So here's the problem: of 10 films with (11-20) faces, which one has an ionisation energy of 5.851 eV, to within 0.050 eV? We'll compute the ionisation energy one candidate at a time, with r2SCAN in the unnamed code.

From earlier calculations, we already know the band gap of each candidate:

```
candidate           crystal structure                     film  band gap (eV)
GaAlN2(11-20)                     R3m                    9.4 Å            2.5
MgTe(11-20)                 NiAs type                   10.5 Å            1.7
ScGaCu2O4(11-20)                P-3m1                    4.6 Å            1.1
Sr2ScBiO6(11-20)                  R-3                    5.8 Å            1.8
In5AsP4(11-20)                    R3m                    8.5 Å            1.5
LiTaO3(11-20)                     R3c                    5.2 Å            4.4
CdSnO3(11-20)                     R3c                   11.1 Å            1.2
Ca6Zn4S5F10(11-20)                  –  10 Å, Zn at the surface            3.0
ZnInAsSe(11-20)                   R3m                    4.2 Å            2.2
Zn2BeSe2S(11-20)                 P3m1                    5.7 Å            2.6
```

Earlier results for films with (11-20) faces show that those with a larger band gap mostly have a higher ionisation energy. That gives us a way to choose the next candidate.

The first candidate is Ca6Zn4S5F10(11-20), which gives 6.697 eV. The value is above the target, so we move to Sr2ScBiO6(11-20), with its smaller band gap of 1.8 eV. It gives 5.713 eV. A straight line through the last two results puts the target at a band gap of about 2.0 eV. Of the crystals left, ZnInAsSe(11-20) comes nearest with 2.2 eV, and it gives 5.638 eV. Against what the rule of thumb suggests, ZnInAsSe(11-20) takes us further from the target, which shows the band gap isn't the whole story. Since that's too low, we look for a larger band gap. For GaAlN2(11-20) the band gap is 2.5 eV, and the result is 5.832 eV. So this crystal is the match, and the search ends after four runs.